I wanted to find out which of 15 crystals that contain lanthanum had a formation energy of −0.47 eV/atom, within 0.10 eV/atom. The candidates were calculated one at a time with MACE-MPA-0 in MACE 0.3.16. The following table gives the volume per atom of the candidates, which had been calculated earlier.

| candidate | volume per atom (Å³) |
|---|---|
| LaTaSn2O6 (C2/m) | 15.895 |
| RbLaZr2O6 (Amm2) | 14.921 |
| LaScRu2O6 (R3) | 12.375 |
| LaSn4 (Cmcm) | 28.081 |
| La2AlAgAu4 (R-3m) | 22.874 |
| LaGeAs (I-4m2) | 24.302 |
| KLaTaInO6 (P4mm) | 14.083 |
| Na2LaNdO4 (I-4m2) | 16.214 |
| SrLaCuO4 (Cmcm) | 13.459 |
| La2GaRuO6 (P4/mmm) | 12.313 |
| LaNi2Si (R-3m) | 17.616 |
| LaLuYScO6 (R3) | 16.009 |
| LaScAl2O6 (P3m1) | 11.310 |
| La2B4BrClO8 (P1) | 14.286 |
| AcLa7 (Fm-3m) | 37.899 |

The choice was guided by earlier results for crystals that contain lanthanum, in which a larger volume per atom was mostly found together with a higher formation energy.

1. The search began with Na2LaNdO4. Its formation energy came out as −2.81 eV/atom.
2. The value was too low. The next candidate therefore had a larger volume per atom: LaSn4, with 28.081 Å³, which gave −0.45 eV/atom.

This matched the target of −0.47 eV/atom, and the search was stopped.